The aim is to find the biaxial strain in the (10-10) plane that gives RbLaS2 (R-3m) a density of 4.14 g/cm³, to within 0.01 g/cm³. Runs with PET-OMAD-S in UPET 0.3.1 settle the question. Runs are available only at the following settings: -2.4, -1.2, 0, +1.2 and +2.4 %.

A first run at 0 % yields 4.03 g/cm³. Going to -2.4 % is the natural next step, because the value is too low and stretching a crystal usually lowers its density. The run at -2.4 % gives 4.14 g/cm³. This result is close enough to the target of 4.14 g/cm³, and the search stops after two runs.